Tuning the transverse speed of sound of MgB2 (P6/mmm) by share of Mg replaced by Sc

This workflow looks for the share of Mg replaced by Sc that brings the transverse speed of sound of MgB2 (P6/mmm) to 6.881 km/s, allowing a deviation of 0.010 km/s, and answers the question with PET-OMAD-S calculations in UPET. No runs can be made between the listed settings, which are 0, 25, 50, 75 and 100 %.

A first calculation at 100 % yields 6.951 km/s. With the starting setting at the edge of what is available and its result above the target, the search can only proceed in one direction. It moves to 50 %, where the calculation returns 6.877 km/s. The value is close enough to the target, and the workflow ends the search at this point. Interpolation between the runs gives about 52.7 % as the setting for exactly 6.881 km/s.